Tuning the band gap of SiSn (zinc blende) by thickness of a hydrogen-capped film with (110) faces

At which thickness of a hydrogen-capped film with (110) faces does the band gap of SiSn (zinc blende) reach 1.46 eV, within 0.03 eV? We answer this with PBE calculations in GPAW 26.7.0. Structural relaxation was done beforehand, with PBEsol. The settings available for the runs are 6.4, 8.5, 10.6 and 12.7 Å, and no others.

We start at 10.6 Å and get 1.05 eV. That is too low. One run does not show which way to go, so a second run follows at 8.5 Å. It gives 1.24 eV. We keep going in the same direction, to 6.4 Å, since the last step did not go far enough. The result is 1.47 eV. The result matches the target within the tolerance, so we stop here.